# Screening crystals that contain zirconium for a chosen value of the maximum zone-centre phonon frequency without LO shift

Among 14 crystals that contain zirconium, we look for one with a maximum zone-centre phonon frequency without LO shift of 895.46 cm⁻¹, within 20.00 cm⁻¹. Each candidate is calculated in turn, using SevenNet-0 in SevenNet. The candidates and their known mean atomic masses are as follows.

<table>
<tr><th>candidate</th><th>structure</th><th>mean atomic mass (u)</th></tr>
<tr><td>Zr3Ti2N5</td><td>C2/m</td><td>44</td></tr>
<tr><td>Zr3WSi2Ge2</td><td>Pm</td><td>82</td></tr>
<tr><td>ZrVIrSi2</td><td>I-4m2</td><td>78</td></tr>
<tr><td>Sr3ZrRhO7</td><td>I4mm</td><td>47</td></tr>
<tr><td>ZrHfSi2</td><td>Pmc2_1</td><td>81</td></tr>
<tr><td>BaSrZrPbO6</td><td>Pmmm</td><td>62</td></tr>
<tr><td>KSrZr2O6</td><td>P4/mmm</td><td>41</td></tr>
<tr><td>Zr2SiSnO8</td><td>I-4m2</td><td>38</td></tr>
<tr><td>ZrGe2SnO6</td><td>I4mm</td><td>45</td></tr>
<tr><td>ZrNbSi2O8</td><td>I-4m2</td><td>31</td></tr>
<tr><td>ZrHfPt6B</td><td>P4mm</td><td>161</td></tr>
<tr><td>Zr3Ni2RuSi3</td><td>P3m1</td><td>64</td></tr>
<tr><td>ZrTaSi2Ge2</td><td>C2</td><td>79</td></tr>
<tr><td>ZrHfGe2</td><td>P4/mmm</td><td>104</td></tr>
</table>

The choice is guided by what earlier results show for crystals that contain zirconium, namely that a higher mean atomic mass mostly comes with a lower maximum zone-centre phonon frequency without LO shift.

For the first candidate, ZrHfGe2, the calculation gives 236.12 cm⁻¹. Too low. The next candidate, ZrNbSi2O8, has a lower mean atomic mass (31 u) and gives 926.39 cm⁻¹. From a straight line through the last two results, the target should lie at a mean atomic mass of about 34 u. Among the remaining crystals, Zr2SiSnO8 is closest with 38 u. Its result is 900.77 cm⁻¹. Since the result lies within the tolerance, this is the crystal sought and no further candidates need checking.